This section determines the biaxial strain in the (0001) plane required for HfSn2 (P6_222) to reach a volume per atom of 23.20 Å³ within 0.07 Å³. All runs were performed in the unnamed plane-wave code at the r2SCAN+SOC level. Calculations are available only at -1.2, 0, +1.2 and +2.4 %.

Starting at 0 % gave 22.25 Å³. Because stretching a crystal usually gives it more volume, a result that is too low indicates on which side the next setting lies. +1.2 % was therefore run, giving 22.70 Å³. From a straight line through the last two points, the target is expected at approximately +2.5 %, so the nearest available setting, +2.4 %, was used next, giving 23.16 Å³. With this result inside the tolerance, the search was concluded after three runs.